Using PW91 in FLEUR MaX-R8.1, I calculate the Fermi velocity of one candidate at a time, looking among 8 crystals of three elements for a value of 4.90 ×10⁵ m/s within 0.03 ×10⁵ m/s. The crystal structures were relaxed beforehand with r2SCAN.

The mean atomic mass is already known for each candidate, as listed below.

| candidate | structure | mean atomic mass (u) |
|---|---|---|
| AlWN2 | P3m1 | 59.71 |
| ZnCuSe2 | R3m | 71.72 |
| CuPbS2 | P4/mmm | 83.72 |
| CuPbSe2 | P4/mmm | 107.17 |
| HgPbTe2 | R-3m | 165.75 |
| WMoC2 | Pmm2 | 75.95 |
| BSbN2 | R3m | 40.15 |
| HgPbSe2 | R-3m | 141.43 |

Among crystals of three elements, a higher mean atomic mass has mostly gone with a higher Fermi velocity in earlier results. This guides which candidate I try next.

My first run is for ZnCuSe2. The Fermi velocity is 4.42 ×10⁵ m/s.

Below the target, so the next candidate should have a higher mean atomic mass. CuPbS2, at 83.72 u, gives 4.96 ×10⁵ m/s.

A linear estimate places the target at about 82.39 u in mean atomic mass. Among the remaining crystals, WMoC2 (75.95 u) is nearest. Its result is 4.90 ×10⁵ m/s.

This crystal meets the target, which ends the search after three runs.